Suppose we want the density of Nb4W3Mo (Pm) to be 12.708 g/cm³, give or take 0.020 g/cm³. What biaxial strain in the (001) plane is needed? Calculations with PBE, using GPAW 26.7.0, will tell us. You cannot pick any setting you like, though. A run can be carried out at -4.5, -3, -1.5 and 0 % only.

A first run at 0 % returns 12.553 g/cm³.

With the value currently too low, we can use the fact that stretching a crystal usually lowers its density. This points us to -1.5 %, which gives 12.697 g/cm³.

That falls within the tolerance, and the search is complete.